Selection from crystals that contain gallium by band gap

Using Quantum ESPRESSO with AM05, the band gap was computed candidate by candidate to find which of 9 crystals that contain gallium comes to 1.52 eV within 0.06 eV. For every crystal, the structure entering these calculations had first been relaxed with PBE. Already available for all candidates is the mean atomic mass, as listed here.

| candidate | structure | mean atomic mass (u) |
|---|---|---|
| La2Ga4Pd3Ir | P4mm | 107 |
| Al2GaP3 | P3m1 | 36 |
| Sc2GaInN4 | Pmm2 | 41 |
| GaIn2Sb2As | P3m1 | 103 |
| Sc3GaN4 | P-6m2 | 33 |
| Al2GaAs2P | Cm | 51 |
| Y2GaInN4 | I-4m2 | 52 |
| GaInAsP | I2_12_12_1 | 73 |
| LuGaFeO4 | R3m | 52 |

The choice of candidates was guided by earlier results for crystals that contain gallium, in which those with a higher mean atomic mass mostly show a smaller band gap.

The first candidate is GaInAsP, with a calculated band gap of 0.25 eV. Since the value is below the target, the next choice is Al2GaP3, whose mean atomic mass is lower at 36 u. The result is 1.56 eV. The search thus ends with this crystal, which meets the target within the tolerance.